The question is which of 13 crystals of space group P-6 has a formation energy of -0.778 eV/atom, within 0.030 eV/atom. I calculated candidates one at a time using PBE+U in VASP 6.6.1.

For each candidate, the volume per atom from earlier calculations is as follows.

\begin{tabular}{lr}
\hline
candidate & volume per atom (Å³) \\
\hline
Gd7In6Ni5Ge3 & 21.46 \\
Eu2Ni12SiP6 & 12.78 \\
Gd2Ni12As4P3 & 13.36 \\
Gd5Ni9As4P3 & 15.96 \\
BaSr2Cr6O12 & 11.80 \\
Eu2Co3Cu9As7 & 15.35 \\
NdGdFe12P7 & 12.27 \\
GdZrCo12P7 & 11.85 \\
Eu2Os12As7 & 16.38 \\
GdTmCo12P7 & 11.97 \\
Gd2Ir12Sb7 & 19.01 \\
Eu2Co12P7 & 12.28 \\
Gd2Mn12As7 & 14.81 \\
\hline
\end{tabular}

I chose the next candidate using a trend from earlier results for crystals of space group P-6: where the volume per atom is larger, the formation energy is mostly higher as well.

First candidate: Gd2Ni12As4P3, with -0.620 eV/atom. To bring the value down I chose Eu2Ni12SiP6, with a smaller volume per atom (12.78 Å³). It gives -0.668 eV/atom. Above the target, so I went to a smaller volume per atom. NdGdFe12P7 (12.27 Å³) gives -0.688 eV/atom. That is too high, so next is a crystal with a smaller volume per atom: GdZrCo12P7, with 11.85 Å³. It gives -0.795 eV/atom. This crystal fits the target within the tolerance, and I stopped the search after four runs.